A wanted minimum direct gap among crystals that contain zinc: search notes

I look among 9 crystals that contain zinc for one with a minimum direct gap of 0.56 eV, to within 0.08 eV. Each candidate is calculated in turn with PBEsol in FLEUR MaX-R8.1. The structures were relaxed beforehand with PBE, not with the method used here. Known mean atomic mass of each candidate:

```
candidate  structure  mean atomic mass (u)
Na2ZnS2         Ibam                 35.10
Mg3ZnO4       P4/mmm                 25.29
MgZn3Se4        Pmm2                 67.04
Ca2ZnN2       I4/mmm                 34.71
ZnCdTe2          R3m                108.25
ZnSiO3          C2/m                 28.29
MgZn2CdO4       P3m1                 41.43
ZnIn2SiO6        R-3                 41.91
Mg2ZnTe2S       P3m1                 66.88
```

I go by a trend from earlier results for crystals that contain zinc: the ones with a higher mean atomic mass mostly have a smaller minimum direct gap.

I begin with ZnIn2SiO6 and get 1.54 eV.

Above target, so I go to MgZn3Se4, with a higher mean atomic mass of 67.04 u, and get 1.31 eV.

The result is too high. Next is ZnCdTe2, with a mean atomic mass of 108.25 u, which is higher. It gives 0.53 eV.

That is the one. I stop here.